Goal: one of 9 crystals that contain niobium with a formation energy of -1.69 eV/atom, within 0.07 eV/atom. Candidates are calculated singly with PBEsol in GPAW 26.7.0. Below, each candidate is listed with its mean atomic mass, which I already have.

```
candidate   structure  mean atomic mass (u)
ZrTi2NbSi4         Pm                  49.0
TaNb3As4P4         Cm                  73.6
NbW            P4/nmm                 138.4
Ca2NbBiO6      P4/mmm                  47.8
TiNbC            P3m1                  50.9
Ta4Nb3MoC6         Pm                  83.6
Ta3NbC4          P2/c                  85.5
Zr2TiNbSi4         Pm                  54.4
Ta3Nb           Fm-3m                 158.9
```

Earlier results for crystals that contain niobium show that those with a higher mean atomic mass mostly have a higher formation energy. I use this to choose the next candidate.

1. First I calculate TiNbC and get -0.60 eV/atom.
2. The result is above the target. Next is Ca2NbBiO6, with a lower mean atomic mass of 47.8 u, which gives -2.16 eV/atom.
3. Below the target. A crystal with a higher mean atomic mass comes next, ZrTi2NbSi4 with 49.0 u, giving -0.83 eV/atom.

No untried candidate has a mean atomic mass in the window from 47.8 u to 49.0 u, which is where the results and the search rule point. I therefore end the search after three runs. The nearest value came from Ca2NbBiO6: -2.16 eV/atom.